Selection from films that contain nitrogen by work function

Calculations with RPBE in SIESTA were performed for one candidate at a time, to identify which of 9 films that contain nitrogen has a work function of 3.22 eV within 0.05 eV. The table below lists the mean nearest-neighbour distance of each candidate as known from earlier calculations.

| candidate | crystal structure | film | mean nearest-neighbour distance (Å) |
|---|---|---|---|
| VN(10-10) | NiAs type | 7.1 Å | 2.021 |
| MoN(101) | – | 8 Å, Mo at the surface | 1.973 |
| TiMo2N3(101) | – | 8 Å, Ti at the surface | 1.970 |
| VMo2N3(101) | – | 8 Å, V at the surface | 1.938 |
| ZrN(001) | rock salt | 11.5 Å | 2.265 |
| Ti7C2N5(100) | C2/m | 9.4 Å | 2.044 |
| Ti2N(001) | rutile | 4.6 Å | 1.981 |
| TiMoN2(11-20) | P-6m2 | 5.2 Å | 1.989 |
| WMo2N3(101) | – | 8 Å, W at the surface | 1.975 |

Within films that contain nitrogen, earlier results link a larger mean nearest-neighbour distance to a smaller work function in most cases. The candidates were chosen on this basis.

The calculation for VMo2N3(101), taken first, yields 3.75 eV.

To lower the result, a candidate with a larger mean nearest-neighbour distance was selected: TiMoN2(11-20), with 1.989 Å. It gives 2.80 eV.

From a straight line through the previous two results, the target corresponds to a mean nearest-neighbour distance of about 1.966 Å. TiMo2N3(101), at 1.970 Å, is nearest among those left. Its result is 3.23 eV.

With this result within the tolerance, the search is complete. It required three runs.